It was to be found at which biaxial strain in the (0001) plane the maximum zone-centre phonon frequency without LO shift of Al2PN (R3m) comes to 646.39 cm⁻¹, within 0.50 cm⁻¹. For this, calculations were run with PBE+D3(BJ) in VASP. Calculations are restricted to the settings -2, -1, 0, +1 and +2 %, and no others can be run.

The search was started at 0 %, where 648.74 cm⁻¹ was obtained. Too high a value was obtained, and one run does not show which way to go. A second run at +1 % gave 646.16 cm⁻¹. With this result the target of 646.39 cm⁻¹ is reached within the tolerance, and the search was ended after two runs.